Finding the right pressure for a chosen mean nearest-neighbour distance in BaAl4 (I4/mmm)

The task is to find the pressure at which BaAl4 (I4/mmm) has a mean nearest-neighbour distance of 2.8305 Å, within 0.0060 Å, using r2SCAN calculations in VASP. The calculations can only be run at a fixed set of settings: 0, 2, 4 and 8 GPa.

Starting at 0 GPa, the calculation gives 2.8680 Å. It is well established that pressure usually brings the atoms closer together. Given that the current value is too high, 2 GPa is the natural next choice, and it yields 2.8335 Å. This lands close enough to the target of 2.8305 Å, and the search stops there.